For ScAlN2 (P4/mmm), I determine with PBE+D2 calculations in Quantum ESPRESSO the biaxial strain in the (100) plane at which the density comes to 4.055 g/cm³ within 0.008 g/cm³. I could only run calculations at -0.8, 0, +0.8 and +1.6 %, so the answer is restricted to these settings.

I begin at 0 %, where I find 4.106 g/cm³. At this point my result was too high. It is known that stretching a crystal usually lowers its density, so the next setting I chose was +1.6 %, and it yielded 4.001 g/cm³.

From a linear estimate based on the last two runs, I expect the target near +0.78 %. I run the closest available setting, +0.8 %, and obtain 4.053 g/cm³. The result agrees with 4.055 g/cm³ within the tolerance, which concluded the search. In total I made three runs.

For completeness, I list every run in the sequence in which it was carried out.

| strain (%) | density (g/cm³) |
|---|---|
| 0 | 4.106 |
| 1.6 | 4.001 |
| 0.8 | 4.053 |